I look for the share of P replaced by As at which the lattice parameter a of MoP (WC type) comes to 3.3191 Å, within 0.0050 Å, using SCAN+rVV10 in VASP 6.6.1. I can give results for 0, 33.3, 66.7, 83.3 and 100 % only, since these are the settings at which runs are possible.

Starting at 33.3 %, I get 3.2543 Å. That is too low, and from one run I cannot tell which way to go, so I make a second run at 83.3 %. It gives 3.2985 Å. I move further in the same direction to 100 %, since the last step was not enough. This gives 3.3195 Å. It meets the target of 3.3191 Å within the tolerance, so I made no further runs. Interpolating between the runs, I estimate that exactly 3.3191 Å lies at about 99.7 %.